At which biaxial strain in its plane does the work function of Nb2VMo3S12 (single layer) come to 5.943 eV? The tolerance is 0.008 eV. Runs are done with PBE in Quantum ESPRESSO. The choice is limited to -3, -1.5, 0, +1.5 and +3 %. Runs at other settings are not possible.

The search starts at 0 %, which gives 6.009 eV.

Above target. With one point the trend is unknown, so -1.5 % is tried next. Result: 5.966 eV.

A straight line through the last two runs reaches the target at about -2.3 %. The nearest available setting is -3 %. It gives 5.941 eV.

The value is within the tolerance. The target was 5.943 eV. Runs made: three runs.